To answer at which strain along [0001] under uniaxial stress the density of MgSiO3 (R3c) reaches 3.87 g/cm³ within 0.01 g/cm³, runs with PBEsol in CP2K 2026.2 are carried out. Only the settings -3, -1.5, 0, +1.5 and +3 % were available for the runs.

A first run is made at 0 % and gives 3.91 g/cm³. It is known that stretching a crystal usually lowers its density. With the present value too high, the next run therefore uses +3 %, which yields 3.83 g/cm³.

Drawing a straight line through the last two results puts the target at about +1.5 %, so the next run is at +1.5 %, the nearest setting available. It gives 3.87 g/cm³. Here the tolerance is met, and the search stops after three runs in total.